We want to find the pressure at which TiSnC2 (R-3m) has a mean nearest-neighbour distance of 2.2239 Å, to within 0.0020 Å. The calculations are done with PBEsol in VASP. In this protocol, the allowed settings are fixed to 0, 1.5, 3 and 6 GPa. Intermediate settings cannot be run.

We begin with 0 GPa, which yields 2.2377 Å.

Known from physics: pressure usually brings the atoms closer together. With the current value too high, the search moves to 1.5 GPa and obtains 2.2326 Å.

A straight line through the two latest points gives about 4.1 GPa. We run the nearest available setting, 3 GPa, and get 2.2275 Å.

The last step went the right way but not far enough. We go further, to 6 GPa, and obtain 2.2176 Å.

The search ends without a match. The settings 3 GPa and 6 GPa are neighbours, and the target of 2.2239 Å lies between their results, but neither result is within the tolerance. The closer of the two is 3 GPa, with 2.2275 Å. A straight line between the two results reaches the target at about 4.1 GPa.